### Reaching a chosen band gap in SnS2 (P6_3mc) by adjusting number of layers

Our aim is to tune the number of layers until the band gap of SnS2 (P6_3mc) equals 1.463 eV within 0.020 eV, with every step computed using PBE+D3(BJ) in GPAW 26.7.0. For this question we are restricted to runs at 1, 2, 3 and 4 layers.

The search opens with a run at 1 layer, and the result is 1.585 eV.

An extreme setting was used for the first run, and the value it produced is too high. This leaves settings on one side only, and the natural next step is 3 layers. That run gives 1.358 eV.

The results at 1 layer and 3 layers fall on either side of the target. A run at 2 layers, in between, yields 1.463 eV.

The result is close enough to the target value of 1.463 eV to fall within the tolerance, and the search is complete after three runs.